**Finding a crystal with a set electron affinity among films with (010) faces that contain oxygen**

Candidates: 11 films with (010) faces that contain oxygen. Wanted: an electron affinity of 6.574 eV, allowing 0.200 eV. Each is calculated in turn with PBE in CP2K 2026.2.

The candidates and their band gaps, known from earlier runs:

| candidate | crystal structure | film | band gap (eV) |
|---|---|---|---|
| NaLiCl2O8(010) | Amm2 | 10.2 Å | 5.295 |
| SnSiO4(010) | Cmmm | 12.9 Å | 1.167 |
| TiSiO4(010) | Cmmm | 12.7 Å | 1.069 |
| YTaO4(010) | P2_1/c | 7.4 Å | 3.618 |
| Li2PdO2(010) | Immm | 5.7 Å | 0.953 |
| ZrHfTi2O8(010) | Imm2 | 10.1 Å | 1.784 |
| SiO2(010) | Cc | 8.8 Å | 1.647 |
| LaTaO4(010) | Cmc2_1 | 15.0 Å | 3.354 |
| LaBO3(010) | P2_1/m | 7.7 Å | 3.806 |
| ZrHf2TiO8(010) | Cmm2 | 10.2 Å | 1.458 |
| HfSnO4(010) | Cmmm | 6.9 Å | 2.408 |

Past results for films with (010) faces that contain oxygen: where the band gap is larger, the electron affinity is mostly smaller. Choosing candidates on that basis.

For HfSnO4(010), taken first, the calculated electron affinity is 5.235 eV.

The value is too low, so the next pick has a smaller band gap. SnSiO4(010), with 1.167 eV, gives 6.398 eV.

This is the crystal sought (target 6.574 eV). Search stopped after two runs.